**Share of Si replaced by Ge required for a target Poisson's ratio of Si2N2O (Cmc2_1)**

At which share of Si replaced by Ge does the Poisson's ratio of Si2N2O (Cmc2_1) reach 0.211, within 0.001? Calculations with SevenNet-0 in SevenNet 0.13.0 answer this. Settings other than 0, 25, 50, 75 and 100 % are not available.

First run: 25 %, with 0.226.

This is too high, and one run does not show which way to go, so a second run follows at 75 %. It gives 0.211.

The result is within the tolerance, so the search stops here, after two runs.